**Picking out one of the crystals that contain tungsten by its quasiparticle mass enhancement**

Let's find which of 13 crystals that contain tungsten reaches a quasiparticle mass enhancement of 1.352, within 0.006. The quasiparticle mass enhancement of each candidate comes from PBEsol+DMFT in w2dynamics 1.1.5 on the bands of Quantum ESPRESSO 7.5, one at a time. We took the structures as relaxed with r2SCAN and then ran the calculations on them. The DMFT results are for the paramagnetic state at 600 K.

Each candidate's maximum lasting d-shell moment is already known from earlier calculations, and the table shows them.

| candidate | structure | max. lasting moment of a d shell (μB) |
|---|---|---|
| W3Mo2C5 | P-6m2 | 0.017 |
| WMoN2 | Pmm2 | 0.076 |
| WMo | Cmmm | 0.028 |
| Ta2WMoN4 | Amm2 | 0.125 |
| WMo | CsCl type | 0.035 |
| Pt2WMo5 | P-4m2 | 0.141 |
| TiAl10W | P312 | 0.412 |
| Ta2VWN4 | P3m1 | 0.096 |
| TiV3W8 | P-4m2 | 0.792 |
| TaWMoP3 | R3 | 0.110 |
| Ta3WMo2 | P4/mmm | 0.052 |
| TaWMoN3 | R3 | 0.117 |
| NbWSi2C4 | P3m1 | 0.064 |

For crystals that contain tungsten, the maximum lasting d-shell moment and the quasiparticle mass enhancement have mostly risen together in earlier results: a larger maximum lasting d-shell moment, a larger quasiparticle mass enhancement. That tells us where to look next. The first candidate is TaWMoN3, which gives 1.059. Since that's too low, we look for a larger maximum lasting d-shell moment. For TiAl10W the maximum lasting d-shell moment is 0.412 μB, and the result is 1.181. The result is below the target, so we pick a crystal with a larger maximum lasting d-shell moment, namely TiV3W8 at 0.792 μB, and get 1.354. Since the result is within the tolerance of the target value, this is the crystal we wanted.